The pressure required for a chosen volume per atom in HfO2 (P2_1/c)

In this exercise, the pressure is varied until the volume per atom of HfO2 (P2_1/c) equals 11.173 Å³ within 0.040 Å³. The values are calculated with PBEsol using VASP. Runs may be carried out at 0, 3, 6 and 12 GPa, and at no other settings.

Starting at 0 GPa, we obtain 11.284 Å³. We know from physics that pressure lowers the volume per atom. With the present value too high, the appropriate next setting is 6 GPa, and the calculation there gives 10.907 Å³. Drawing a straight line through the two most recent points, we expect the target at roughly 1.8 GPa. The closest setting we can use is 3 GPa. It gives 11.099 Å³. We conclude that the target of 11.173 Å³ cannot be met with the available settings. It falls between the results for 0 GPa and 3 GPa, neighbours in the list, and both miss the tolerance. The closest result, 11.099 Å³, belongs to 3 GPa. A linear fit between the two points reaches the target at about 1.8 GPa.